Our target is a lattice parameter a of 5.17 Å for K2Na2I2O (I4/mmm), with a tolerance of 0.01 Å. The setting we vary is the share of I replaced by Cl, and each run uses r2SCAN in the unnamed plane-wave code. The workflow can run calculations only at 0, 25, 50, 75 and 100 %.

At 75 %, the first calculation gives 5.20 Å. The value is too high. With only one run we cannot tell the direction, so we try 50 % next and get 5.22 Å. That moved us away from the target. We turn around and try 100 %, which gives 5.17 Å. The result is within the tolerance, which ends the search.